This search aims to find the pressure at which TaCr2WP4 (Amm2) attains a lattice parameter a of 3.1071 Å, to within 0.0030 Å, using rSCAN calculations in VASP 6.6.1. Runs were possible at 0, 3, 6 and 9 GPa and at no other settings, which limits the question to these points.

A first calculation at 0 GPa gives 3.1578 Å.

The value so far was too high. Because pressure usually shortens the lattice parameters, the next run used 3 GPa, which gave 3.1400 Å.

A linear estimate from the last two runs points to about 8.5 GPa, so we run at 9 GPa, the closest available setting, and obtain 3.1071 Å.

This lies within the tolerance, so the search ends here.

The following table summarizes each of the runs described above, listed in the order they were made.

```
pressure (GPa)   a (Å)
0               3.1578
3               3.1400
9               3.1071
```